The aim is a strain normal to the plane of 0.3 % (tolerance 0.1 %) for C (diamond), to be reached by varying the biaxial strain in the (110) plane. Calculations use r2SCAN in the unnamed code. Calculations are available only at -3, -1.5, +1.5 and +3 %.

Starting from +3 %, the calculation gives -0.3 %. The value obtained so far is too low. It is known that a crystal that is stretched in a plane usually gets thinner across it, so the search moves to +1.5 % and obtains -0.2 %.

Right direction, insufficient step: we continue to -1.5 % and obtain 0.2 %. This lies within the tolerance, and the search ends after three runs.

The table below summarizes every run in chronological order.

\begin{tabular}{lr}
\hline
strain (\%) & normal strain (\%) \\
\hline
3 & -0.3 \\
1.5 & -0.2 \\
-1.5 & 0.2 \\
\hline
\end{tabular}